## W5Mo3 (P2): volume per atom against pressure

Goal: the pressure where W5Mo3 (P2)'s volume per atom comes to 15.64 Å³, within 0.04 Å³. Calculations are done with EAM in LAMMPS 22 Jul 2025. We can run the calculation at 0, 4, 8, 12 and 16 GPa only.

Start at 0 GPa. The result is 15.83 Å³. So far the value is too high. Since pressure lowers the volume per atom, we move to 8 GPa. The result is 15.43 Å³. The last two runs give a straight line. It reaches the target at about 3.8 GPa. We run at 4 GPa, the nearest setting, and get 15.62 Å³. That is close enough. The search took three runs.